This section searches for the strain along [001] under uniaxial stress that brings the volume per atom of MgHf2O5 (Cmcm) to 13.577 Å³, within 0.009 Å³. All runs use PET-OMat-S in UPET. The calculations are possible at 0, +0.75, +1.5 and +2.25 % and at no other setting.

We start at 0 % and obtain 13.459 Å³. The current value is too low, and stretching a crystal usually gives it more volume. The next setting is therefore +0.75 %. It returns 13.519 Å³. We fit a straight line to the last two runs and find the target at roughly +1.47 %. Running at +1.5 %, the nearest available setting, gives 13.579 Å³. Since the value is within the tolerance, the search ends.